Calculations with PET-OMAD-S+D3(BJ) in UPET 0.3.1 seek the biaxial strain in the (0001) plane at which the density of HfNCl (R-3m) equals 7.78 g/cm³, within 0.01 g/cm³. The possible settings are 0, +0.8, +1.6 and +2.4 %. Values between them were not calculated.

The first run, at 0 %, gives 7.86 g/cm³.

The last result was too high. In general, stretching a crystal usually lowers its density. This led to +0.8 % as the next setting, with a result of 7.78 g/cm³.

This is within the tolerance, and the search ended.